Which of these 12 crystals that contain selenium has a band gap of 1.07 eV, within 0.09 eV? Each candidate is calculated in turn, with WC in FLEUR. The geometries come from an earlier relaxation with PBE.

Candidates and their known mean atomic mass:

```json
[
  {"candidate": "NaBiTeSe", "structure": "R3m", "mean atomic mass (u)": 109.64},
  {"candidate": "MgSe", "structure": "P6_3mc", "mean atomic mass (u)": 51.64},
  {"candidate": "RbLuSe2", "structure": "R-3m", "mean atomic mass (u)": 104.59},
  {"candidate": "Zn5CdSe2S4", "structure": "P3m1", "mean atomic mass (u)": 60.46},
  {"candidate": "Cd2TeSe", "structure": "P-4m2", "mean atomic mass (u)": 107.85},
  {"candidate": "ZnBeTeSe", "structure": "P3m1", "mean atomic mass (u)": 70.24},
  {"candidate": "AlInCu2Se4", "structure": "P-3m1", "mean atomic mass (u)": 73.10},
  {"candidate": "NaLiSe", "structure": "half-Heusler", "mean atomic mass (u)": 36.30},
  {"candidate": "AlAuSe2", "structure": "P6_3/mmc", "mean atomic mass (u)": 95.47},
  {"candidate": "InBiSeO2", "structure": "I4mm", "mean atomic mass (u)": 86.95},
  {"candidate": "ZnCd2Se3", "structure": "I-4m2", "mean atomic mass (u)": 87.85},
  {"candidate": "Hg2TeSe", "structure": "R3m", "mean atomic mass (u)": 151.94}
]
```

Earlier data on crystals that contain selenium help here. Those with a higher mean atomic mass tend to have a smaller band gap. So the mean atomic mass points to the next candidate.

1. NaLiSe is calculated first. It gives 2.37 eV.
2. Too high. Next comes a crystal with a higher mean atomic mass, InBiSeO2 (86.95 u). Result: 0.00 eV.
3. Draw a straight line through the last two results. The target falls at a mean atomic mass of roughly 64.08 u. Next: Zn5CdSe2S4, with 60.46 u. It gives 1.13 eV.

The result is within the tolerance. The search ends with this crystal.